The aim was a mean nearest-neighbour distance of 2.100 Å for Ba2MnNiO6 (P4/mmm), within 0.001 Å, by adjusting the strain along [110] under uniaxial stress. All runs were PBE calculations in GPAW. We can run at -1, -0.5, 0, +0.5 and +1 %, but not at anything in between or beyond those.

At 0 %, the starting point, the result was 2.110 Å.

Because stretching a crystal usually moves its atoms apart, a value that is too high tells you which side of the range to search. I therefore went to -1 % and got 2.100 Å. So -1 % does the job, giving 2.100 Å against the target of 2.100 Å, and it took two runs.